For PtPb4 (P4/nbm), the pressure is sought at which the density comes to 13.65 g/cm³, with a tolerance of 0.05 g/cm³. Each run is a PBEsol calculation in Quantum ESPRESSO. Calculations are available only at 0, 1.5, 3, 4.5 and 6 GPa.

The first run, at 0 GPa, gives 12.82 g/cm³. It is known that pressure raises the density. Given a result that is too low, the search continued with 3 GPa, which gave 13.41 g/cm³. A straight line through the last two runs reaches the target at about 4.2 GPa. The nearest available setting is 4.5 GPa, which gives 13.67 g/cm³. This satisfies the tolerance around the target 13.65 g/cm³, and the search concludes after three runs.